Using CP2K with PBEsol, we search for the share of Ge replaced by C that brings the lattice parameter b of Si5Ge3Sn2 (Cm) to 4.07 Å within 0.02 Å. Calculations are available only at 0, 33.3, 66.7 and 100 %.

The search begins at 100 %, with a result of 3.58 Å.
The first run used a setting at one end of the available range and gave a value below the target, so only settings on one side remain. The next run, at 66.7 %, gives 3.77 Å.
A straight line through the last two runs reaches the target at about 14 %. The nearest available setting, 0 %, gives 4.07 Å.
The result is close enough to the target of 4.07 Å, so no further runs are needed.